### Effective electron mass of crystals of space group P4/mmm: search for a target value

Which of 15 crystals of space group P4/mmm has an effective electron mass of 0.33 mₑ, within 0.01 mₑ? The effective electron mass is calculated with LDA in FLEUR, one candidate at a time. All calculations use crystal structures relaxed previously with PBEsol. For each candidate, the band gap is known from earlier calculations:

```
candidate  band gap (eV)
K3BaSe2Br            0.8
Li2ClF               6.2
Cs3I2Br              3.6
BaSrTi2O6            1.8
Cs2TaNbO6            1.3
Mg5ZnSe6             0.4
Na2BrCl              4.3
CsPbBrCl2            1.5
BaSrF4               6.3
Sr2TiPbO6            0.4
Li2PdBr4             0.4
K3BaSe2Cl            0.9
Tl2SnPbI6            0.5
ScAlN2               0.6
NaTi2BiO6            1.9
```

For crystals of space group P4/mmm, earlier results link the band gap to the effective electron mass: where the band gap is larger, the effective electron mass is mostly larger. The choice of candidates follows this.

First, Cs3I2Br is calculated: 0.28 mₑ. The target lies above this value, so Li2ClF, at a larger band gap of 6.2 eV, is calculated next: 0.53 mₑ. A straight line through the last two points suggests a band gap of about 4.1 eV, so Na2BrCl, with 4.3 eV, is next. It gives 0.33 mₑ. The search ends with this crystal, which meets the target of 0.33 mₑ after three runs.